Aim: the biaxial strain in its plane that brings the electron affinity of Bi2Te3 (single layer) to 4.50 eV, within 0.02 eV. Method: PBE in GPAW. The protocol allows runs at -1, 0, +1 and +2 % and at no other settings.

I start at +2 %. The result is 4.77 eV.

I began at the extreme setting of the range. That result was above the target, which leaves only the settings on one side. With +1 % I get 4.63 eV.

From a straight line through the last two results, I expect the target near +0.1 %. At 0 %, the nearest setting I can use, the result is 4.49 eV.

This is close enough to 4.50 eV, so no further run is needed.